Which of 12 crystals of space group I-4 that contain oxygen has a minimum direct gap of 5.43 eV, within 0.09 eV? Candidates are run in turn with LAK in VASP 6.6.1.

The known mean atomic mass of each candidate is listed below.

| candidate | mean atomic mass (u) |
|---|---|
| BaSrW2O8 | 60 |
| Ba2WTeO8 | 60 |
| Ca2WTeO8 | 43 |
| WPb2TeO8 | 71 |
| K2BaGeO4 | 44 |
| SnSiO4 | 35 |
| BeSeO4 | 25 |
| BeTeO4 | 33 |
| Sr2WTeO8 | 51 |
| SiGeO4 | 27 |
| BeSO4 | 18 |
| LiLaMo2O8 | 39 |

Among crystals of space group I-4 that contain oxygen, a higher mean atomic mass has mostly gone with a smaller minimum direct gap in earlier results, and the search uses this to choose the next candidate. SnSiO4 is calculated first and gives 4.17 eV. The result is too low. BeSO4, with a lower mean atomic mass (18 u), follows and gives 8.00 eV. Fitting a straight line to the last two results gives a mean atomic mass near 29 u. SiGeO4, with 27 u, is closest among those left and returns 5.41 eV. That matches the target of 5.43 eV, so this crystal is the one sought. The search is complete after three runs.